**Screening crystals of three elements by effective electron mass: a guide for beginners**

This search asks which of 15 crystals of three elements reaches an effective electron mass of 0.126 mₑ, with a tolerance of 0.020 mₑ. The calculations use GLLB-SC in GPAW and treat the candidates one by one. For these calculations we started from crystal structures that had been relaxed with LDA.

Before we start, it helps to look at what earlier calculations tell us. The following table gives the minimum direct gap for each candidate.

```
candidate,structure,minimum direct gap (eV)
Si2SnO6,C2,6.7
Ge2SiN4,P2_1/m,5.0
GaIn2P3,Cm,1.7
Tl2TeCl6,Fm-3m,3.7
BaCa2Sb2,P-3m1,2.7
GaPO4,P3_121,8.3
BaTiO3,cubic perovskite,3.9
ZrPtGe,half-Heusler,2.3
Zn2TeSe,P3m1,1.2
MgZnSe2,P3m1,3.1
Zn4SeS3,P3m1,3.1
MgHgS2,R3m,1.9
Si2Ge3Sn,Imm2,0.8
Sr2CaF6,P-3m1,13.2
Si2CO6,C2,10.5
```

Earlier work on crystals of three elements shows a trend that helps here, since a larger minimum direct gap tends to come with a larger effective electron mass. Following this trend, we can pick the next candidate more sensibly. To get started, we calculate Zn4SeS3 and obtain 0.193 mₑ. Since the result is too high, the next candidate should have a smaller minimum direct gap. ZrPtGe, at 2.3 eV, gives 0.904 mₑ. For ZrPtGe the rule of thumb fails, since the value moved away from the target. We keep in mind that the minimum direct gap is not all that counts and continue. To bring the value down toward the target, we pick a crystal with a smaller minimum direct gap, namely Zn2TeSe with 1.2 eV. It yields 0.131 mₑ. That is close enough to 0.126 mₑ, which makes this crystal the one we wanted. We needed three runs to find it.